## Picking from crystals that contain nitrogen the crystal closest to a target Young's modulus

Which of these 14 crystals that contain nitrogen has a Young's modulus of 98.8 GPa, within 10.0 GPa? We find out by calculating one candidate after another with SevenNet-l3i5 in SevenNet. From earlier calculations, the formation energy of each candidate is already known:

| candidate | structure | formation energy (eV/atom) |
|---|---|---|
| Ta5MoN6 | P-31m | -0.86 |
| Zr4HfN5 | C2/m | -1.74 |
| Zr2MoN3 | P-3m1 | -1.14 |
| AlGaIn3P3N2 | Cm | -0.21 |
| Sc2Co2N3Cl3 | P-6m2 | -0.74 |
| Ti3C2N | I4/mmm | -1.22 |
| In8SbN7 | Cm | 0.18 |
| Al3AsPN | P3m1 | -0.55 |
| MgGeN2 | P3m1 | -0.41 |
| Sc4AlN5 | I4/mmm | -1.74 |
| Al3GaPN3 | Pm | -0.83 |
| Ti3NbN4 | P4/mmm | -1.55 |
| Ge3Sn3N8 | P-6 | 0.12 |
| Y2AlGaN4 | P3m1 | -1.03 |

Among crystals that contain nitrogen, a higher formation energy has mostly gone with a lower Young's modulus in earlier results, so the search uses that.

First candidate: Sc2Co2N3Cl3. Its Young's modulus comes out at 53.9 GPa. Since that is too low, we pick a crystal with a lower formation energy, namely Y2AlGaN4 at -1.03 eV/atom. It gives 99.7 GPa. That settles it. This crystal is the one looked for.